## A crystal with a specified Debye temperature from among crystals of three elements

To find a crystal among 13 crystals of three elements with a Debye temperature of 118.7 K (within 20.0 K), candidates were calculated one after another at the PBE level using CP2K 2026.2. Each candidate's mean atomic mass, known in advance, is listed below.

```
candidate	mean atomic mass (u)
Cs6I4O (R-3c)	120.1
GaBO3 (R-3c)	25.7
Si6GeSn5 (P31m)	69.6
Y4As2Se3 (P-6m2)	82.5
Al3AsP2 (P3m1)	36.3
CdSiAs2 (I-42d)	72.6
LiScS2 (R-3m)	29.0
PbTiO3 (cubic perovskite)	60.6
Rb2TeBr6 (Fm-3m)	86.4
TiCO4 (F-43m)	20.6
SiGe7Sn2 (R3m)	77.4
NbRuMo2 (Heusler)	96.5
ReMoO6 (P4mm)	47.3
```

Since earlier results for crystals of three elements show that a higher mean atomic mass mostly goes with a lower Debye temperature, the candidates are chosen with this in mind.

1. Calculated first, Si6GeSn5 has a Debye temperature of 328.0 K.
2. As the result is too high, NbRuMo2 was taken next because of its higher mean atomic mass, 96.5 u, and it gives 399.9 K.
3. Contrary to the rule of thumb, the result for NbRuMo2 moved away from the target, which shows that the mean atomic mass alone does not determine the outcome. With the result above the target, we turned to Cs6I4O, whose mean atomic mass of 120.1 u is higher, and found 99.7 K.

With this result, the search has found the crystal it was looking for, after three runs.